Calculations with MACE-MPA-0 in MACE 0.3.16 are used to find the share of Se replaced by O that brings the lattice parameter a of CaSe (rock salt) to 5.231 Å within 0.060 Å. Only the following settings can be evaluated: 0, 25, 50, 75 and 100 %.

An initial run is made at 50 % and gives 5.506 Å. The value is too high, and one run alone does not indicate the direction of change. A second run at 25 % gives 5.762 Å. The linear estimate based on the last two runs is approximately 77 %. The closest setting that can be used is 75 %, and it yields 5.233 Å. This is within the tolerance of the target, and the search ends.